## Setting the minimum direct gap of CsNaF2 (R-3m) through the choice of biaxial strain in the (0001) plane

Using GPAW with r2SCAN, we change the biaxial strain in the (0001) plane for CsNaF2 (R-3m) until its minimum direct gap lies within 0.01 eV of 6.25 eV. Before the property calculations, each structure was relaxed with PBE. Runs can be done only at 0, +0.5, +1 and +1.5 %.

A first calculation at +0.5 % yields 6.22 eV.

The result is below the target, and the direction to move is not yet known. A run at 0 % gives 6.25 eV.

The result is close enough to 6.25 eV, and the search ends here.